### Strain along [110] under uniaxial stress needed for a chosen density in ZnCd3Te4 (P-43m)

This search uses LDA in VASP to find out at which strain along [110] under uniaxial stress the density of ZnCd3Te4 (P-43m) comes to 6.10 g/cm³, within 0.01 g/cm³. Runs can be done only at -3.6, -2.4, -1.2 and 0 %, and at no other settings.

The first run, at -2.4 %, gives 6.06 g/cm³.
So far the result is too low, and stretching a crystal usually lowers its density. That points to -3.6 %, and the run there gives 6.09 g/cm³.
After two runs, the target is met at -3.6 %, where the result is 6.09 g/cm³.